## How to search crystals that contain boron for a target effective hole mass

We have 13 crystals that contain boron, and we want to find one with an effective hole mass of 0.63 mₑ, within 0.03 mₑ. The effective hole mass is calculated with PBEsol in the unnamed code, one candidate at a time. The table below lists the band gap of each candidate, known from earlier calculations.

| candidate | structure | band gap (eV) |
|---|---|---|
| AlCu2BSe4 | I-4 | 1.4 |
| B5SbAs3P | R3m | 0.4 |
| Sc3AlBN5 | Cm | 0.7 |
| AlGa3InBP6 | P1 | 1.1 |
| Ba3B2As4 | P2_12_12_1 | 1.3 |
| AlIn2B3N6 | P31m | 2.0 |
| B3P2N | Cmc2_1 | 1.6 |
| Sc3Al3Ga2In3BN12 | P3 | 1.3 |
| Al2Ga3BN6 | P3m1 | 2.7 |
| InCu2BSe4 | I-4 | 0.6 |
| GaBP2 | Cm | 0.8 |
| GaB5P6 | P31m | 0.8 |
| AuBS2 | I-42d | 1.5 |

Earlier calculations on crystals that contain boron show a trend that guides our choice: crystals of this kind with a larger band gap mostly have a larger effective hole mass.

We begin the search with Al2Ga3BN6. The result is 1.06 mₑ. Since the value exceeds the target, the next candidate should have a smaller band gap. The calculation for AlIn2B3N6, whose band gap is 2.0 eV, gives 0.64 mₑ. This lies close enough to 0.63 mₑ, so the search ends with this crystal after two runs.